### Crystals of space group R-3m that contain nitrogen with a given density of states near the Fermi level

For 9 crystals of space group R-3m that contain nitrogen, the question is which one has a density of states near the Fermi level of 0.28 states/eV per atom within 0.01 states/eV per atom. Runs use r2SCAN with VASP, one crystal at a time. The table lists the mean nearest-neighbour distance of every candidate, taken from earlier calculations.

<table>
<tr><th>candidate</th><th>mean nearest-neighbour distance (Å)</th></tr>
<tr><td>ZrTaCN</td><td>2.24</td></tr>
<tr><td>Hf2Mo2CN3</td><td>2.21</td></tr>
<tr><td>Zr5C2N3</td><td>2.31</td></tr>
<tr><td>Hf2CN</td><td>2.28</td></tr>
<tr><td>Ti2CN</td><td>2.14</td></tr>
<tr><td>Ti2SiN</td><td>2.24</td></tr>
<tr><td>Zr2CN</td><td>2.32</td></tr>
<tr><td>ZrHfN2</td><td>2.25</td></tr>
<tr><td>Ti4VN5</td><td>2.10</td></tr>
</table>

The candidates are crystals of space group R-3m that contain nitrogen. Earlier results for crystals of space group R-3m that contain nitrogen indicate that a larger mean nearest-neighbour distance mostly comes with a lower density of states near the Fermi level, and this guides which candidate is tried. The first candidate is Zr2CN, with a density of states near the Fermi level of 0.24 states/eV per atom. This is too low, so a crystal with a smaller mean nearest-neighbour distance is next: Zr5C2N3, with 2.31 Å. It gives 0.24 states/eV per atom. The next candidate, Hf2CN, has a smaller mean nearest-neighbour distance of 2.28 Å and gives 0.21 states/eV per atom. Hf2CN goes against the expected trend and lands further from the target. The mean nearest-neighbour distance alone does not decide, and the search goes on. The next candidate, ZrTaCN, has a smaller mean nearest-neighbour distance of 2.24 Å and gives 0.28 states/eV per atom. This crystal is the one that was looked for. No further candidates are checked.